At which biaxial strain in the (001) plane does the minimum direct gap of Al2GaAsP2 (Cm) reach 2.299 eV, within 0.030 eV? Calculations with HSE06@PBE in GPAW answer this. Relaxation of the crystal structures had been done with PBE before the present calculations. Calculations can be done at 0, +1, +2 and +3 % and at no other setting.

Starting at +1 %, the result is 2.191 eV. This is too low, and one run does not show which way to go, so a second run is made at +2 %. It gives 2.029 eV.

The last two runs, joined by a straight line, point to about +0.3 %. At 0 %, the nearest setting available, the result is 2.310 eV. This is within the tolerance, and the search ends.